# Crystals that contain barium: selection of a crystal with a given band gap

A crystal with a band gap of 5.3 eV, within a tolerance of 0.2 eV, is sought among 12 crystals that contain barium. Calculations are performed one crystal at a time, with PBE0@PBE in GPAW 26.7.0. These calculations start from structures relaxed with a different method, PBEsol.

For guidance, the mean atomic mass of every candidate, known in advance, is tabulated below.

| candidate | structure | mean atomic mass (u) |
|---|---|---|
| Ba2TeSeO6 | Pm | 57.7 |
| Ba2SiO4 | Pnma | 52.4 |
| BaLiF3 | cubic perovskite | 40.3 |
| BaSr2Sn3O9 | P4/mmm | 54.2 |
| Ba2SrSeO6 | R-3 | 53.7 |
| BaSrO2 | P4/mmm | 64.2 |
| Ba2TeS | P4/mmm | 108.6 |
| BaSeO4 | F-43m | 46.7 |
| BaZrO3 | I4/mcm | 55.3 |
| Ba2PbP2 | Cmc2_1 | 108.8 |
| Ba3P2O8 | R-3m | 46.3 |
| BaMg3S4 | Pm-3m | 42.3 |

Among crystals that contain barium, a higher mean atomic mass has mostly been found together with a smaller band gap in earlier results, and the search is guided accordingly.

Ba2TeS was calculated first and yielded 3.0 eV.

As the last result is too low, BaSrO2, with a lower mean atomic mass (64.2 u), was calculated next and gave 4.4 eV.

To bring the value up, the next pick had a lower mean atomic mass. It was BaZrO3, whose mean atomic mass was 55.3 u, and the result was 5.8 eV.

Joining the last two results by a straight line, the target corresponds to a mean atomic mass of approximately 58.5 u. The calculation for Ba2TeSeO6, the nearest remaining candidate at 57.7 u, gave 5.2 eV.

The result lies within the tolerance, and the crystal is taken as the one that was looked for.